The aim was to identify which of 9 crystals of four elements had a maximum zone-centre phonon frequency without LO shift of 164.8 cm⁻¹ within 20.0 cm⁻¹. Candidates were calculated one after the other with PBEsol in the unnamed plane-wave code. Earlier calculations had provided the mean nearest-neighbour distance for every candidate, as summarised in the following table.

```
candidate            mean nearest-neighbour distance (Å)
Cs4ZrHfI12 (R-3m)                                   3.11
Al2In4AsP5 (Pmm2)                                   2.47
ScAl2GaO6 (P-3m1)                                   1.90
Al2CuAsTe2 (I-4m2)                                  2.51
CuAuPd2Sn2 (P-3m1)                                  2.70
Ga2In2SbP3 (Cm)                                     2.45
TiNbCN (P4/mmm)                                     2.15
CdPb2Te2Se (I4/mmm)                                 2.86
Zn4TeSe2S (P3m1)                                    2.42
```

Candidates were chosen according to earlier findings for crystals of four elements, in which a larger mean nearest-neighbour distance mostly accompanied a lower maximum zone-centre phonon frequency without LO shift. We began with ScAl2GaO6, which gave 750.6 cm⁻¹. To lower the result, we selected CdPb2Te2Se, whose mean nearest-neighbour distance of 2.86 Å was larger, and obtained 160.0 cm⁻¹. This crystal was therefore identified as the one sought, and the search ended after two runs.